# Searching crystals of space group P4mm that contain oxygen for a target density of states near the Fermi level

The aim is to find, among 11 crystals of space group P4mm that contain oxygen, one with a density of states near the Fermi level of 0.160 states/eV per atom (tolerance 0.030 states/eV per atom). Candidates are calculated one by one using r2SCAN in VASP. Geometry relaxation was done separately with PBE, and the resulting structures were used as they stood.

The mean atomic mass of each candidate is already known and is listed below.

| candidate | mean atomic mass (u) |
|---|---|
| NiSbO3 | 45.69 |
| CoIrBi2O6 | 76.51 |
| InNiO3 | 44.30 |
| Co2SeI2O | 77.77 |
| HgBiO2 | 110.39 |
| BaZrNbSnO6 | 53.62 |
| FeIrBi2O6 | 76.20 |
| Fe2SeI2O | 76.74 |
| NiBiO3 | 63.13 |
| BaZrNbPbO6 | 62.47 |
| CoAsO3 | 36.37 |

For crystals of space group P4mm that contain oxygen, earlier results link a higher mean atomic mass to a higher density of states near the Fermi level in most cases, so candidates were chosen with this in mind. A first calculation for BaZrNbPbO6 returns 0.282 states/eV per atom. The value is above the target, so BaZrNbSnO6 is chosen for its lower mean atomic mass of 53.62 u. Its result is 0.297 states/eV per atom. The rule of thumb fails for BaZrNbSnO6: its result is further from the target than before. Mean atomic mass therefore cannot be the only factor, and the search continues. As the result exceeds the target, the next candidate has a lower mean atomic mass. InNiO3 (44.30 u) yields 0.157 states/eV per atom. This crystal meets the target within the tolerance, and the search finished after three runs.